**Finding the share of As replaced by Se that gives Al5GaAs6 (Pmm2) a target maximum gap near the Fermi level**

This section searches for the share of As replaced by Se at which Al5GaAs6 (Pmm2) has a maximum gap near the Fermi level of 1.315 eV, within 0.020 eV. The runs use PBE in GPAW. No values are stored for settings other than 0, 4.17, 8.33 and 16.67 %.

At 16.67 %, the starting run gives 0.932 eV.

With the first run at an extreme setting and a result below the target, there is no room to go further out. The search continues with 4.17 % and obtains 1.323 eV. That result is close enough to 1.315 eV, and the search stops after two runs.